You want to know what biaxial strain in the (001) plane brings the strain normal to the plane of GaAlP2 (Pmn2_1) to 2.078 %, give or take 0.300 %. I find out with PBE in CP2K 2026.2. I can run the calculations at -3, -1.5, +1.5 and +3 % and at no other settings.

The first run, at -3 %, gives 2.663 %. So far the value comes out too high. I choose +1.5 % next because a crystal that is stretched in a plane usually gets thinner across it, and it gives -1.377 %. The target lies between the results at -3 % and +1.5 %, so I try -1.5 %, which lies between them. It gives 1.338 %. Although 2.078 % falls between the results for the neighbouring settings -3 % and -1.5 %, neither of them comes within the tolerance, so the search ends without a match. Of the two, -3 % comes closest with 2.663 %, and interpolating linearly between them puts the target near -2.3 %.